# Finding a crystal with a target effective electron mass among crystals of space group P4mm

Here we search among 15 crystals of space group P4mm for a crystal with an effective electron mass of 0.162 mₑ, give or take 0.020 mₑ. Each candidate is calculated separately with PBEsol in the unnamed code.

For each candidate we also know the band gap from previous calculations. These values are collected in the following table.

| candidate | band gap (eV) |
|---|---|
| SrHf2PbO6 | 3.097 |
| SrCd2AsP | 0.657 |
| BaSrCu2S2F2 | 1.629 |
| KNbO3 | 1.565 |
| MgHfO3 | 2.036 |
| LaAg2BiSe2O2 | 0.456 |
| ZrTi2Pb3O9 | 1.629 |
| TiSnPb2O6 | 2.234 |
| Sr2Li2SeSF2 | 3.252 |
| MgZrO3 | 2.270 |
| KLaTaBiO6 | 1.554 |
| ZrTiSn2O6 | 1.468 |
| ZrHf2Pb3O9 | 2.139 |
| Th2BrN2Cl | 2.322 |
| Sr2Cu2SeSF2 | 1.462 |

For crystals of space group P4mm, earlier results suggest that a larger band gap usually goes together with a larger effective electron mass. This gives us a useful hint about which candidate to try next.

For SrHf2PbO6, the first candidate, the result is 0.490 mₑ. Since the result is too high, the next candidate should have a smaller band gap. KLaTaBiO6, at 1.554 eV, gives 0.452 mₑ. This is too high, so we next try a crystal with a smaller band gap: SrCd2AsP, whose band gap is 0.657 eV. It gives 0.234 mₑ. To bring the value down toward the target, we pick a crystal with a smaller band gap, namely LaAg2BiSe2O2 with 0.456 eV. It yields 0.171 mₑ. This crystal therefore meets the target of 0.162 mₑ within the tolerance, and the search stops after four runs.